The task is to identify, from 8 crystals of three elements, a crystal whose effective hole mass equals 0.72 mₑ within 0.07 mₑ. I proceed candidate by candidate, calculating the effective hole mass with PBEsol in GPAW 26.7.0. Earlier calculations provide the band gap of every candidate, and I collect them here.

| candidate | band gap (eV) |
|---|---|
| Mg3ZnTe4 (Cm) | 1.64 |
| Al3InO6 (R3) | 3.70 |
| Si3Ge5Sn2 (C2) | 0.42 |
| Zn2CdS3 (I-4m2) | 1.55 |
| HfTiO4 (I4_1md) | 2.38 |
| Ca3ZnO4 (Pm-3m) | 1.14 |
| ZrSn3C4 (P-43m) | 1.68 |
| BaHfS3 (P4mm) | 0.53 |

For crystals of three elements, previous results indicate that the effective hole mass is mostly larger when the band gap is larger. This tells me which candidate to take next. The first candidate is Si3Ge5Sn2, with an effective hole mass of 0.10 mₑ. Since the value falls short of the target, the next candidate should have a larger band gap. I chose Zn2CdS3 (1.55 eV) and obtained 0.33 mₑ. A linear estimate from the last two results places the target near a band gap of 3.47 eV. The closest remaining candidate is Al3InO6 (3.70 eV), which gives 2.09 mₑ. From the last two results, a linear estimate gives a band gap of about 2.03 eV for the target. The candidate left with the closest band gap is ZrSn3C4 (1.68 eV), and it gives 0.71 mₑ. That matches the target of 0.72 mₑ, and the search among the crystals is complete.